Problem: find the pressure for which the calculated lattice parameter a of B2SbAs (P-4m2) lies within 0.01 Å of 3.53 Å. Method: PET-OMat-S, in UPET. Only the following settings are available for runs: 0, 4, 8 and 12 GPa.

We begin at 0 GPa and obtain 3.57 Å.
Here pressure usually shortens the lattice parameters. With the value so far too high, that places the next run at 8 GPa, and the result there is 3.50 Å.
From a straight line through the last two points we estimate 4.6 GPa. The closest setting available is 4 GPa, giving 3.53 Å.
The value falls within the tolerance, so no further runs are needed. In all, the search took three runs.